Task: find, among 10 crystals of space group P-43m that contain carbon, a crystal whose density of states near the Fermi level is 0.42 states/eV per atom (tolerance 0.02 states/eV per atom). Method: PBE, program: GPAW 26.7.0, one candidate per run.

The following table lists the volume per atom of each candidate, known from earlier calculations.

```
candidate  volume per atom (Å³)
HfNb3C4                   14.55
Si7C                      17.59
Ta4GeC3                   16.39
GePb4C3                   22.30
Sn7C                      30.56
Ta3SiC4                   13.32
Ge7C                      20.64
HfW3C4                    13.61
Sn5C3                     20.72
Si4Ge3C                   18.60
```

Earlier results for crystals of space group P-43m that contain carbon show that those with a larger volume per atom mostly have a lower density of states near the Fermi level. This guides the choice of the next candidate.

The search begins with GePb4C3, which gives 0.19 states/eV per atom.

The last result is too low, so the next candidate has a smaller volume per atom: Ta4GeC3, with 16.39 Å³. It gives 0.37 states/eV per atom.

Fitting a straight line to the last two results gives a volume per atom of roughly 14.75 Å³. Of those left, HfNb3C4 (14.55 Å³) is nearest, and its value is 0.41 states/eV per atom.

This is the crystal that was looked for. The search took three runs.